## Sn (I4_1/amd): choosing the uniaxial strain along y to obtain a given pressure

Calculations with the unnamed plane-wave code, using r2SCAN, are employed to determine the uniaxial strain along y at which the pressure of Sn (I4_1/amd) equals 1.6 GPa to within 0.2 GPa. Calculations are, however, available only at -2.88, -0.83, -0.5 and +4.18 %, so the answer must be drawn from these settings alone.

The calculation at −0.5 % returns 0.3 GPa. It is known that stretching a crystal lowers the pressure in it. As the result obtained so far is too low, the search moves accordingly to −0.83 %, where the value is 0.5 GPa.

A linear estimate from the last two points places the target near −2.65 %, so the next run is at −2.88 %, the closest setting available. It gives 1.7 GPa. The result lies within the tolerance, so no further runs are needed.